**Tuning the lattice parameter c of TlS (I4/mcm) by pressure**

Target: a lattice parameter c of 6.712 Å for TlS (I4/mcm), within 0.010 Å. I vary the pressure and calculate with PBEsol, using CP2K. The available settings are 0, 2, 4 and 8 GPa, and nothing in between.

First run, at 2 GPa: 6.766 Å.

The value so far is too high. Since pressure usually shortens the lattice parameters, I moved to 4 GPa, which gave 6.709 Å.

That is within the tolerance, so I stop here.